The biaxial strain in the (001) plane at which ZnTe (zinc blende) reaches a set volume per atom

The target is a volume per atom of 27.77 Å³ for ZnTe (zinc blende), with a tolerance of 0.04 Å³. The setting varied is the biaxial strain in the (001) plane. Each run uses Stillinger-Weber in LAMMPS. Calculations are available only at -3.6, -2.4, -1.2 and 0 %.

Run 1 is at 0 % and gives 28.39 Å³. A result that is too high calls for a change of setting. The change is chosen because stretching a crystal usually gives it more volume. -2.4 % is taken next. It yields 27.78 Å³. This value is close enough to the target. The search is complete.